Screening crystals of three elements by density

Search over 9 crystals of three elements for a density of 8.32 g/cm³, within 0.30 g/cm³. One PBEsol calculation per candidate, run in GPAW.

The mean atomic mass is already known for every candidate:

| candidate | structure | mean atomic mass (u) |
|---|---|---|
| Al4NiHg | R-3m | 61 |
| AlIn2Bi3 | P3m1 | 147 |
| TiCu2Ag | I-4m2 | 71 |
| ZrTaCl6 | Fm-3m | 61 |
| LiAuIr | Imma | 132 |
| Zr4CN3 | I4/mmm | 52 |
| InNiSn | half-Heusler | 97 |
| Ag2AuBi2 | Cmce | 166 |
| Sc3InB | Pm-3m | 52 |

Earlier results for crystals of three elements show that those with a higher mean atomic mass mostly have a higher density. This guides the choice of the next candidate.

The search starts at LiAuIr, which gives a density of 12.62 g/cm³.

The result is too high. Moving to a lower mean atomic mass, TiCu2Ag at 71 u gives 8.42 g/cm³.

This crystal meets the target within the tolerance. The search stops here.